Selection of crystals that contain phosphorus with a given minimum direct gap

Which of 10 crystals that contain phosphorus has a minimum direct gap of 0.82 eV, within 0.06 eV? The minimum direct gap is calculated with PBE+D3 in Quantum ESPRESSO, one candidate at a time. All calculations start from structures relaxed with PBEsol.

The following table lists the mean atomic mass of each candidate, which is already available.

| candidate | structure | mean atomic mass (u) |
|---|---|---|
| Zn3P2O8 | P2_1/c | 30 |
| CdHgPBr | Pmm2 | 106 |
| GaP | wurtzite | 50 |
| AlBP2 | R3m | 25 |
| Ga3InAsP3 | P3m1 | 61 |
| GaInP2 | R3m | 62 |
| Al2AsP | R3m | 40 |
| GaP | zinc blende | 50 |
| AlInAsP | P3m1 | 62 |
| AlInSbP | Pmm2 | 74 |

Among crystals that contain phosphorus, a higher mean atomic mass has mostly gone with a smaller minimum direct gap in earlier results, and the search uses this as a guide.

We start with AlBP2, which gives 1.49 eV. This is too high, so a crystal with a higher mean atomic mass is next: Al2AsP, with a mean atomic mass of 40 u. It gives 2.23 eV. The result for Al2AsP moved away from the target, against the rule of thumb, so the mean atomic mass is not all that counts. The search continues. Being above the target, this calls for a higher mean atomic mass. AlInSbP, at 74 u, gives 0.31 eV. The result falls short of the target. The next candidate therefore has a lower mean atomic mass: AlInAsP (62 u), which gives 0.84 eV. With a result inside the tolerance, this is the crystal sought, found after four runs.